# Tuning the mean nearest-neighbour distance of NaCl (rock salt) by share of Cl replaced by Br

For NaCl (rock salt), we seek the share of Cl replaced by Br at which the mean nearest-neighbour distance equals 2.8756 Å within 0.0080 Å, using PBEsol calculations in VASP 6.6.1. For reference, the available settings are 0, 25, 50, 75 and 100 %, and no others.

Starting at 75 %, the calculation gives 2.9221 Å. The value is above the target, and a single run cannot tell the direction, so we try 50 % next. The result is 2.8811 Å. The value is now close enough to 2.8756 Å, and the search ends after two runs.